The task is to pick, from 10 crystals of space group Imm2 that contain carbon, a crystal whose formation energy is 0.288 eV/atom, give or take 0.050 eV/atom. Each candidate is calculated in turn with PBE, using VASP 6.6.1.

Earlier calculations give us the volume per atom of every candidate. These values are collected in the following table.

| candidate | volume per atom (Å³) |
|---|---|
| Li3SnC2 | 17.2 |
| Ge5Sn3C2 | 21.9 |
| Nb6V3Ni3C2 | 13.9 |
| Ta3WMoC5 | 10.9 |
| HfTaWC3 | 11.3 |
| NbSi4SnC4 | 13.4 |
| Ti2CN | 10.3 |
| Li3GeC2 | 15.4 |
| Hf2MoCN2 | 11.5 |
| Li3PbC2 | 17.3 |

Earlier calculations on crystals of space group Imm2 that contain carbon show a trend that guides our choice: crystals of this kind with a larger volume per atom mostly have a higher formation energy.

First we take Li3SnC2, for which the formation energy is 0.427 eV/atom.

To bring the value down, a crystal with a smaller volume per atom is needed. Li3GeC2, with a volume per atom of 15.4 Å³, gives 0.275 eV/atom.

We can stop here: this crystal meets the target of 0.288 eV/atom.